The biaxial strain in the (001) plane required for a given band gap of PaYO4 (I4_1/amd)

The question considered here is at which biaxial strain in the (001) plane the band gap of PaYO4 (I4_1/amd) reaches 2.814 eV, to within 0.020 eV. It is answered by calculations with PBEsol in the unnamed plane-wave code. It should be understood that results can be obtained solely at 0, +1.5, +3 and +4.5 %.

The initial run is made at +3 %. It gives 2.689 eV. The value falls short of the target. One run alone does not indicate the direction of change, so a further run follows at 0 %, giving 2.919 eV. According to a straight line through the last two points, the target lies at about +1.4 %. Of the available settings, +1.5 % is nearest. It yields 2.814 eV. The result is thus close enough to the target, and the search is complete after three runs.